Target: an in-plane stress of -2.71 GPa within 0.50 GPa for Ba3Ti2SnO9 (Cmmm). Variable: biaxial strain in the (001) plane. Calculations: rigid-ion Morse, LAMMPS. The admissible settings are -2, -1, +1 and +2 %, and no others.

Run 1 (+1 %): 2.35 GPa.

The value is too high. Given that more stretching needs more tensile stress, the appropriate next setting is -1 %. The run with -1 % gives -2.59 GPa.

This is close enough to the target, and the search ends here after two runs.